Problem: at which share of Te replaced by S does the formation energy of AgInTe2 (I-42d) reach -0.372 eV/atom, to within 0.010 eV/atom? This is answered by calculations with PET-MAD-S 1.6 in UPET. The runs are restricted to 0, 25, 50, 75 and 100 %, and no other settings are available.

The first run, at 25 %, gives -0.418 eV/atom.

This is too low, and one run does not show which way to go, so a second run is made at 0 %. It gives -0.379 eV/atom. This falls within the tolerance, which ends the search.